The aim is to find, among 11 crystals of space group R-3, a crystal whose minimum direct gap is 6.1 eV, to within 0.1 eV. Candidates are calculated one after the other using LAK in VASP 6.6.1. All calculations start from structures that had already been relaxed with PBEsol. For every candidate, the mean atomic mass is known in advance. Here it is:

```
candidate	mean atomic mass (u)
ZrCdO3	50
Y2SnPbO6	60
Sc2SnPbO6	51
MgTiBi2O6	59
TiZnO3	32
Na2MoSnO6	36
Li2TaAsO6	37
Al3GaO6	25
MgSnB2O6	26
SrSnB2O6	32
CaSnB2O6	28
```

Among crystals of space group R-3, a higher mean atomic mass has mostly gone with a smaller minimum direct gap in earlier results. That is a useful guide for picking the next candidate. A first calculation for MgSnB2O6 yields a minimum direct gap of 4.9 eV. Since the result is below the target, a crystal with a lower mean atomic mass comes next. Al3GaO6, at 25 u, gives 6.1 eV. That is close enough to 6.1 eV, which makes this the crystal the search was after.